The candidates are 15 point defects in crystals that contain aluminium. The goal is a defect formation energy of 3.9 eV, within 0.5 eV. Each candidate is calculated separately with PBEsol in Quantum ESPRESSO. Earlier calculations give the outward shift of the neighbours for every candidate. They are listed below.

```
candidate	crystal structure	defect	mean outward shift of neighbours (Å)
Al2Ga3N5	Cm	Ga vacancy (site 1 of 3), cell of 29 atoms	0.18
YAl2N3	Cmc2_1	N vacancy (3-fold site), cell of 35 atoms	0.00
AlNiCu	P3m1	Al-on-Ni antisite, cell of 27 atoms	0.01
AlGaIn2O6	P-6m2	O vacancy (next to 3 Al), cell of 29 atoms	0.03
Al3Ga2P5	Cm	P vacancy (site 4 of 5), cell of 29 atoms	-0.22
InAlN2	P3m1	N-on-Al antisite, cell of 36 atoms	0.17
TiAlIrRu	Cmm2	Ir-on-Ru antisite, +3.6% biaxial strain in the (110) plane, cell of 32 atoms	0.02
ScAlCdO4	R3m	Cd vacancy, cell of 27 atoms	0.05
AlRu	P4/mmm	Ru-on-Al antisite, −2.4% biaxial strain in the (001) plane, cell of 32 atoms	0.00
Al2SiO5	P-1	Si vacancy (site 1 of 2), cell of 31 atoms	0.16
Sc3AlIn3N7	Cm	Sc vacancy (site 2 of 3), cell of 27 atoms	0.15
AlBAsN	Cm	Al-on-As antisite, −1.5% biaxial strain in the (10-10) plane, cell of 36 atoms	0.08
Al2AsP	R3m	P-on-As antisite, +4.5% biaxial strain in the (0001) plane, cell of 28 atoms	-0.06
Al5Cu4Ir	P4/m	Al vacancy (8-fold site), cell of 29 atoms	-0.22
YAlO3	Imma	Y vacancy, cell of 39 atoms	0.16
```

For point defects in crystals that contain aluminium, earlier results show a trend. Where the outward shift of the neighbours is larger, the defect formation energy is mostly higher. The choice of candidates follows this trend.

The search begins with the Si vacancy in Al2SiO5, which gives a defect formation energy of 15.2 eV. The target is lower than this result. The next choice is the P vacancy in Al3Ga2P5, whose outward shift of the neighbours is smaller, at -0.22 Å. It gives 4.0 eV. Its result matches the target of 3.9 eV within the tolerance. This crystal is the one sought.